Finding a crystal with a target band gap among crystals of three elements

Which of 11 crystals of three elements has a band gap of 1.04 eV, within 0.20 eV? We calculate the band gap of one candidate at a time with optB88-vdW in VASP. From earlier calculations, the formation energy of each candidate is known. The values are as follows.

```
candidate              formation energy (eV/atom)
Ca2TeSe (P-6m2)                            -1.896
MgP2O6 (C2/m)                              -2.369
LaLuF6 (P2/m)                              -4.291
NiCu2Bi (Heusler)                           0.305
ZnGa2Pt (P-3m1)                            -0.331
Si2Ge7Sn3 (Cm)                              0.094
Zn4TeSe3 (P-43m)                           -0.634
Y6Al2N (Fm-3m)                             -0.654
TaSnS4 (P-6m2)                             -0.711
NaBiO2 (P4mm)                              -1.434
LiMgBi (half-Heusler)                      -0.482
```

Earlier results for crystals of three elements show that those with a higher formation energy mostly have a smaller band gap. This trend guides the choice of candidates.

First up is NiCu2Bi, yielding 0.00 eV.

To raise the value, we try ZnGa2Pt, with a formation energy of -0.331 eV/atom, which is lower. It returns 0.00 eV.

Since the value lies below the target, we choose TaSnS4 for its lower formation energy, -0.711 eV/atom. Its result is 0.00 eV.

Too low. We turn to NaBiO2, whose formation energy is lower at -1.434 eV/atom, and obtain 1.03 eV.

That matches the target of 1.04 eV, and the search ends after four runs.